The target was a band gap of 5.363 eV for Li2Si2O5 (Ccc2), with a tolerance of 0.080 eV, and the setting to find was the share of Si replaced by Ge. All runs used LAK in VASP. The geometries came from an earlier relaxation with LDA. Only the settings 0, 25, 50, 75 and 100 % were available for runs, so I could not check anything in between.

The starting point was 50 %, and the run there gave 4.999 eV. The value was below the target, but a single run gave no direction, so I tried 75 % as well. That gave 4.563 eV. A linear estimate from the previous two points gave about 29 %. I ran the nearest available setting, 25 %, which gave 5.368 eV. That matched the target of 5.363 eV within the tolerance, so I stopped.